## A crystal with the wanted surface energy among films with (10-11) faces

We go through 13 films with (10-11) faces one at a time, computing the surface energy with EAM in LAMMPS, until one lands within 0.050 J/m² of 1.754 J/m².

The table lists the mean nearest-neighbour distance of every candidate, taken from earlier calculations.

| candidate | crystal structure | film | mean nearest-neighbour distance (Å) |
|---|---|---|---|
| AlCu4(10-11) | R-3m | 9.2 Å | 2.513 |
| FeNi2Pt2(10-11) | R-3m | 4.6 Å | 2.456 |
| Al(10-11) | P6_3/mmc | 7.8 Å | 2.794 |
| AlAg(10-11) | R-3m | 10.2 Å | 2.804 |
| Al4Ag(10-11) | R-3m | 10.0 Å | 2.776 |
| Cu3Pd2(10-11) | R-3m | 7.0 Å | 2.536 |
| FeNi(10-11) | R-3m | 6.4 Å | 2.474 |
| Re(10-11) | hcp | 10.5 Å | 2.707 |
| FeCu4(10-11) | R-3m | 6.6 Å | 2.451 |
| Pd4Mo(10-11) | R-3m | 4.7 Å | 2.604 |
| AgAu(10-11) | R-3m | 7.5 Å | 2.771 |
| MgAl2(10-11) | P-3m1 | 5.1 Å | 2.823 |
| AlAu4(10-11) | R-3m | 10.3 Å | 2.768 |

For films with (10-11) faces, earlier results link a larger mean nearest-neighbour distance to a lower surface energy in most cases. That guides which candidate comes next.

1. The calculation for Al(10-11), our first pick, gives 0.987 J/m².
2. Below target, so a smaller mean nearest-neighbour distance is next: Pd4Mo(10-11) (2.604 Å) gives 1.753 J/m².

The result meets the target of 1.754 J/m², so this crystal is the answer.